**Finding the biaxial strain in its plane that gives MoSnS4 (single layer) the work function we want**

The question here is simple: which biaxial strain in its plane gives MoSnS4 (single layer) a work function of 5.98 eV, to within 0.01 eV? We answer it step by step with PBE calculations in GPAW. You cannot pick any setting you like, though. A run can be carried out at -1, 0, +1 and +2 % only.

Starting at +2 %, we obtain 6.07 eV. Our first run sat at one end of the range of settings, and the value it gave was too high. The only way forward is towards the other end, so we try +1 % next and obtain 6.02 eV. If we draw a straight line through the last two results, it meets the target at roughly +0.2 %. We therefore run at 0 %, the closest available setting, and get 5.98 eV. That is close enough to the target of 5.98 eV, and we can stop.